**Pressure at which Fe2SiSn (P-6m2) attains the wanted lattice parameter a**

The pressure at which the lattice parameter a of Fe2SiSn (P-6m2) reaches 5.129 Å within 0.004 Å is sought. It is determined by PBE calculations with the unnamed plane-wave code. The settings available for runs are limited to 0, 3, 6 and 9 GPa.

A first run is made at 0 GPa, giving 5.158 Å.

It is known that pressure usually shortens the lattice parameters. With the current value too high, 3 GPa was therefore chosen next, and 5.129 Å was obtained. This result lies within the tolerance of the target value, so no further runs were made.